The question is which of 10 crystals of space group I422 has a longitudinal speed of sound of 3.071 km/s to within 0.100 km/s. The longitudinal speed of sound is obtained candidate by candidate from PET-OMAD-S calculations in UPET.

From earlier calculations, the mean nearest-neighbour distance of each candidate is already known, and the values are listed below.

| candidate | mean nearest-neighbour distance (Å) |
|---|---|
| InTlAg2I4 | 3.01 |
| HgRhPb4 | 2.98 |
| ZnAl4Pd | 2.60 |
| V10SiPbB4 | 2.18 |
| PtRhPb4 | 2.92 |
| AuRhPb4 | 2.95 |
| AuPdPb4 | 2.97 |
| Ta4BC | 2.43 |
| In4CuAg | 2.82 |
| KNaAl2Te4 | 2.84 |

For crystals of space group I422, earlier results indicate that the mean nearest-neighbour distance and the longitudinal speed of sound mostly move in opposite directions, with a larger mean nearest-neighbour distance going with a lower longitudinal speed of sound. We let this guide the search.

Beginning with HgRhPb4, we find a longitudinal speed of sound of 2.614 km/s. That is too low, so the next candidate should have a smaller mean nearest-neighbour distance: PtRhPb4, with 2.92 Å, which gives 2.895 km/s. Drawing a straight line through the last two results, we expect the target near a mean nearest-neighbour distance of 2.88 Å. The closest remaining candidate is KNaAl2Te4 (2.84 Å), which yields 3.020 km/s. We have therefore found the crystal in question and can stop here.